At which biaxial strain in the (001) plane does the basal-plane product of resistivity and mean free path of Nb (bcc) reach 3.95 ×10⁻¹⁶ Ω m², within 0.01 ×10⁻¹⁶ Ω m²? Calculations with PBEsol in the unnamed code answer this. Only -1.5, -0.75, +0.75 and +1.5 % are possible as settings for the runs.

A first run at -1.5 % gives 3.75 ×10⁻¹⁶ Ω m². The first result, from a setting at the edge of the range, falls short of the target. What is left lies on one side of that setting. The run with +0.75 % follows, and its result is 3.88 ×10⁻¹⁶ Ω m².

Drawing a straight line through the last two results puts the target near +1.96 %. The next run is at +1.5 %, the nearest setting available, and gives 3.95 ×10⁻¹⁶ Ω m². That meets the target within the tolerance, so the search finishes with three runs.